The question addressed is which share of Se replaced by S brings the lattice parameter a of GaAgHg2Se4 (I-42m) to 6.0968 Å, within 0.0100 Å. Answers are obtained from r2SCAN calculations carried out in VASP 6.6.1. Calculations are available only at the following settings: 0, 25, 50, 75 and 100 %.

The initial setting is 25 %. This gives 6.0288 Å. This is below the target, and a single run does not show in which direction to move. A second run is therefore made at 50 %, giving 5.9640 Å. As the value moved away from the target, the setting is changed in the opposite direction, to 0 %. This yields 6.0955 Å. This value satisfies the tolerance, and the search therefore ends.